**Choice of the biaxial strain in the (0001) plane for a wanted density in Cu3Au3Sn2 (P-6m2)**

The density of Cu3Au3Sn2 (P-6m2) is to be brought to 12.55 g/cm³, within 0.02 g/cm³. The required biaxial strain in the (0001) plane is found by runs with r2SCAN, done in the unnamed code. The runs are limited to -1, 0, +1 and +2 %.

The starting point is +2 %. There, 12.23 g/cm³ is found. 0 % is chosen next. The reason is that the current value is too low and stretching a crystal usually lowers its density. The run at 0 % gives 12.45 g/cm³.

The target is placed at about -0.9 % by a straight line through the last two runs. The run at -1 %, the nearest setting, gives 12.55 g/cm³. The target of 12.55 g/cm³ is therefore reached within the tolerance. The search stops here.